### Finding the biaxial strain in the (0001) plane that gives Ga2TeSe (R3m) a chosen mean nearest-neighbour distance

The question is at which biaxial strain in the (0001) plane the mean nearest-neighbour distance of Ga2TeSe (R3m) reaches 2.510 Å. A tolerance of 0.001 Å is allowed. Calculations with SevenNet-0+D3(BJ) in SevenNet answer it. The available settings are -2, -1, 0, +1 and +2 %. No others can be used.

At 0 %, the first run yields 2.495 Å.

The value so far is too low. We know that stretching a crystal usually moves its atoms apart. The next setting is therefore +2 %. It gives 2.510 Å.

That lies within the tolerance. The search took two runs.